Screening crystals that contain aluminium for a target minimum direct gap

One candidate at a time, the minimum direct gap of 9 crystals that contain aluminium is calculated with LDA in VASP 6.6.1 until one lies within 0.08 eV of 1.10 eV. Relaxation of the crystal structures had been done beforehand with PBEsol.

The following table gives the mean atomic mass of each candidate, which is already known.

| candidate | mean atomic mass (u) |
|---|---|
| ScAlO3 (I4/mcm) | 24.0 |
| YAlGa2O6 (Cm) | 35.1 |
| Sc3Al2N5 (C2/m) | 25.9 |
| Al3InN4 (Cm) | 31.5 |
| VAlSe4 (I-4) | 65.6 |
| Al2CS (R3m) | 24.5 |
| Al2Ga3P5 (R3m) | 41.8 |
| AlGa2InS6 (R3) | 47.4 |
| Al4SbAs3 (R3m) | 56.8 |

Earlier results for crystals that contain aluminium show that those with a higher mean atomic mass mostly have a smaller minimum direct gap, and this guides the choice.

A first calculation, for Al4SbAs3, yields a minimum direct gap of 0.65 eV.

Since the result is below the target, the next candidate has a lower mean atomic mass. The choice is AlGa2InS6 (47.4 u), which gives 1.13 eV.

That value lies close enough to 1.10 eV, and this crystal ends the search after two runs.